**Required share of In replaced by Al for a given mean nearest-neighbour distance of In4As3P (Amm2)**

Goal: find the share of In replaced by Al that brings the mean nearest-neighbour distance of In4As3P (Amm2) to 2.4169 Å within 0.0060 Å, using PBEsol calculations in VASP 6.6.1. My runs are limited to 0, 25, 50, 75 and 100 %.

Starting point: 0 %, with a result of 2.5949 Å. The first run was at the end of the setting range, and its value was too high. With only one direction left, I moved to 25 %, which gave 2.5052 Å. The straight line through the last two results meets the target at about 50 %. At 50 %, the closest setting, the result is 2.4717 Å. A straight line through the last two runs reaches the target at about 91 %. The nearest available setting is 100 %, which gives 2.4173 Å. That is within tolerance, so I stopped there.